Among 10 crystals with the spinel structure, one with a formation energy of -1.58 eV/atom, within 0.10 eV/atom, is sought. Candidates are calculated one at a time with LDA in the unnamed code.

Earlier calculations give the volume per atom of each candidate:

\begin{tabular}{lr}
\hline
candidate & volume per atom (Å³) \\
\hline
ZnAl2O4 & 9.162 \\
Cr2CuSe4 & 18.363 \\
LiMn2O4 & 8.960 \\
V2CuSe4 & 18.584 \\
MgAl2O4 & 9.222 \\
LiTi2O4 & 10.067 \\
MgIn2O4 & 12.409 \\
Fe2CuSe4 & 16.601 \\
ZnIn2O4 & 12.273 \\
CaCo2O4 & 10.174 \\
\hline
\end{tabular}

In earlier results for crystals with the spinel structure, volume per atom and formation energy mostly rise together, a larger volume per atom coming with a higher formation energy. The next candidate is chosen accordingly.

The first candidate is MgAl2O4, with a formation energy of -3.35 eV/atom.

The value is too low, so Fe2CuSe4 is tried next for its larger volume per atom of 16.601 Å³. It gives -0.32 eV/atom.

By a straight line through the last two points, the target lies at a volume per atom near 13.533 Å³. The closest candidate left, MgIn2O4 at 12.409 Å³, yields -2.17 eV/atom.

The results so far and the rule that guided the search place the wanted volume per atom between 12.409 Å³ and 16.601 Å³, but no untried candidate falls in that range. The closest result, after three runs, was that of MgIn2O4, at -2.17 eV/atom.